Minimum direct gap of SnSe (single layer) as a function of biaxial strain in its plane

Calculations with GLLB-SC in GPAW 26.7.0 locate the biaxial strain in its plane that brings the minimum direct gap of SnSe (single layer) to 1.44 eV, within 0.01 eV. Structures had previously been relaxed with PBE. Values exist only at -0.75, 0, +0.75 and +1.5 %, with no intermediate settings.

At +0.75 % the result is 1.59 eV.
The value is too high, and one run does not show which way to go, so +1.5 % is tried next: 1.67 eV.
A linear estimate places the target at about -0.66 %. The run at the nearest setting, -0.75 %, yields 1.44 eV.
The target of 1.44 eV is thus met within the tolerance.